Crystals that contain indium: selection by maximum zone-centre phonon frequency without LO shift

This search looks for a crystal among 10 crystals that contain indium whose maximum zone-centre phonon frequency without LO shift comes to 627.2 cm⁻¹, to within 10.0 cm⁻¹. Each is calculated in turn with LAK in VASP.

Volume per atom of the candidates, from earlier calculations:

| candidate | structure | volume per atom (Å³) |
|---|---|---|
| ScInN2 | P4/mmm | 12.4 |
| In2AsP | P-4m2 | 28.2 |
| InN | wurtzite | 16.2 |
| In3As2P | I-4m2 | 28.8 |
| InAs | wurtzite | 30.0 |
| InN | rock salt | 13.0 |
| AlIn2N3 | P-3m1 | 11.4 |
| ScInO3 | P3m1 | 12.1 |
| Al2InAsP2 | P3m1 | 23.6 |
| InSb | zinc blende | 37.5 |

Guide for the selection: in earlier results for crystals that contain indium, volumes per atom and maximum zone-centre phonon frequencies without LO shift mostly move in opposite directions. First candidate: Al2InAsP2. Maximum zone-centre phonon frequency without LO shift: 427.9 cm⁻¹. Result too low. Next candidate ScInO3, volume per atom 12.1 Å³, smaller than before. Result 566.9 cm⁻¹. This lies below the target. A crystal with a smaller volume per atom is tried next: AlIn2N3, at 11.4 Å³. The result is 631.6 cm⁻¹. This crystal meets the target within tolerance. The search stops here.